## Searching among crystals that contain vanadium for a given shortest interatomic distance

Among 11 crystals that contain vanadium, we seek one whose shortest interatomic distance is 2.552 Å, to within 0.040 Å. Each candidate is calculated in turn with PBE, using the unnamed plane-wave code. We have at our disposal the mean atomic mass of each candidate, listed in the table below.

| candidate | structure | mean atomic mass (u) |
|---|---|---|
| VH2 | anatase | 18 |
| VSi2 | P6_222 | 36 |
| VSi2 | P6_422 | 36 |
| BiVO4 | I4_1/a | 54 |
| VAs | CsCl type | 63 |
| VBr3 | ReO3 type | 73 |
| V2AlC | P6_3/mmc | 35 |
| VSb | zinc blende | 86 |
| SrVHO2 | P4/mmm | 34 |
| V3Si | Pm-3n | 45 |
| VPbO3 | P4mm | 61 |

For crystals that contain vanadium, earlier results indicate that the shortest interatomic distance is mostly larger where the mean atomic mass is higher. The choice of candidate is guided accordingly. Starting with VH2, we obtain 1.765 Å. This is too low, so a crystal with a higher mean atomic mass is taken next: BiVO4, with a mean atomic mass of 54 u. It gives 1.736 Å. Contrary to the guide, the value for BiVO4 departs from the target. The mean atomic mass does not account for everything, and the search is continued. Since the value is too low, the next candidate should have a higher mean atomic mass. We choose VSb (86 u), which gives 2.675 Å. The value lies above the target, which points to a crystal with a lower mean atomic mass. For VBr3, with 73 u, the result is 2.543 Å. The value is within the tolerance of the target, and this crystal is the one sought.